Which of 16 crystals that contain gallium has an effective electron mass of 0.61 mₑ, within 0.02 mₑ? We calculate the effective electron mass one candidate at a time with PBEsol in VASP 6.6.1.

For each candidate, the minimum direct gap is already known from earlier calculations:

```
candidate                  minimum direct gap (eV)
Sc2AlGa2N5 (C2/m)                            1.508
GaB2P3 (I-4m2)                               0.379
GaIn4BP6 (Cm)                                0.415
GaAgSnS4 (I-4)                               1.377
Ga5In3P8 (Pm)                                1.049
Y3AlGa2N6 (Cm)                               1.908
Al2Ga5InN8 (I-4m2)                           1.724
Al3GaAsP3 (R3m)                              1.670
ScGa2N3 (Cm)                                 2.170
GaIn2BAs4 (I-4)                              0.439
Ga4InN5 (R-3m)                               0.891
AlGaCu2O4 (R-3m)                             2.115
GaAlN2 (P-6m2)                               1.869
Al2Ga3As5 (I-4m2)                            0.925
YAlGaN3 (Cm)                                 2.408
ScGaO3 (cubic perovskite)                    2.159
```

Earlier results for crystals that contain gallium show that those with a larger minimum direct gap mostly have a larger effective electron mass, which guides our choice among them.

1. We start with Ga5In3P8, which gives 0.13 mₑ.
2. The result is below the target. Next is ScGa2N3, with a larger minimum direct gap of 2.170 eV, giving 0.22 mₑ.
3. The value is too low, and YAlGaN3, having a larger minimum direct gap of 2.408 eV, is therefore examined. It gives 0.62 mₑ.

The search ends here, since this crystal is the one that matches 0.61 mₑ.